At which pressure does the change in volume per atom of LiCl (wurtzite) come to -11.1 %? The tolerance is 0.4 %. Runs are done with r2SCAN in GPAW. The available settings are 1, 2, 3 and 4 GPa. No others can be run.

The first run is at 1 GPa. It gives -3.5 %.

Run one was at an extreme setting. The value was above the target. Only one direction is left to search. 3 GPa was tried next. Result: -8.9 %.

Drawing a straight line through the two latest runs points to about 3.8 GPa. So the next run is at 4 GPa, which gives -11.2 %.

The value is within the tolerance. The target was -11.1 %. Runs made: three runs.